For Ge (P6_3/mmc), the thickness of a hydrogen-capped film with (10-11) faces is varied until the ionisation energy lies within 0.02 eV of 4.27 eV. The ionisation energy at each setting is calculated with LDA in CP2K 2026.2. Crystal structures were taken from earlier PBE relaxations. Runs are available only at 7.8, 10.9, 14 and 17.1 Å.

A first calculation at 14 Å yields 3.96 eV. This is too low, and one run does not show which way to go, so a second run is made at 10.9 Å. It gives 4.06 eV.

Moving on in the same direction to 7.8 Å gives 4.26 eV. This meets the target of 4.27 eV within the allowed deviation. No further runs are needed.